The search covers 8 crystals of space group P4/nmm. For each candidate, MACE calculates the volume per atom with MACE-MPA-0. The target is 28.3 Å³, with a tolerance of 0.6 Å³.

Each candidate's mean atomic mass is available before the search starts. The values are as follows.

<table>
<tr><th>candidate</th><th>mean atomic mass (u)</th></tr>
<tr><td>LaCuTeO</td><td>86.51</td></tr>
<tr><td>CaMnBi2</td><td>128.24</td></tr>
<tr><td>HfSiTe</td><td>111.39</td></tr>
<tr><td>CeRuPO</td><td>72.04</td></tr>
<tr><td>LaBeSbO</td><td>71.42</td></tr>
<tr><td>Lu2BiP</td><td>147.47</td></tr>
<tr><td>HfCoNiSi2</td><td>70.46</td></tr>
<tr><td>NbVC</td><td>51.95</td></tr>
</table>

Earlier results for crystals of space group P4/nmm show that those with a higher mean atomic mass mostly have a larger volume per atom. This guides the choice of candidates. The search begins with CeRuPO, which gives a volume per atom of 16.1 Å³. The value is too low. Lu2BiP is calculated next, because its mean atomic mass of 147.47 u is higher. The result is 27.7 Å³. The sought crystal has been found. No further candidates are checked.